Which of 15 crystals of four elements has a band gap of 0.57 eV, within 0.10 eV? To find out, we calculate the band gap of one candidate after another with PBE in GPAW. The crystal structures used here had been relaxed beforehand with PBEsol.

To guide the choice, the table below gives the known mean atomic mass of every candidate.

```
candidate	structure	mean atomic mass (u)
CaHfO2F2	R3m	48
GaAgSeS	Cc	72
BaSc2ZrO6	I-42m	41
SrTi2PbO6	Fm-3m	49
Al3CuPtIr	Pmmm	89
In3BSbP3	P3m1	71
AlInFe6C2	Fm-3m	50
Si2GeSnO8	C2	31
BaPd2SbP	Cmm2	101
YGaRu3Bi	P-6m2	112
AlIn3As2P2	Pm	73
LaAl2BiO6	Fm-3m	50
AlCoNiPt	Pmmm	85
GaInAsN	Pmc2_1	68
CdPbSe2O6	Pm	57
```

Earlier results for crystals of four elements show that those with a higher mean atomic mass mostly have a smaller band gap. This guides the choice of the next candidate. For GaAgSeS, the first crystal calculated, the result is 0.69 eV. To bring the value down, we go to a higher mean atomic mass. The candidate AlIn3As2P2, at 73 u, gives 0.54 eV. This crystal is the one sought, and the search ends with two runs in total.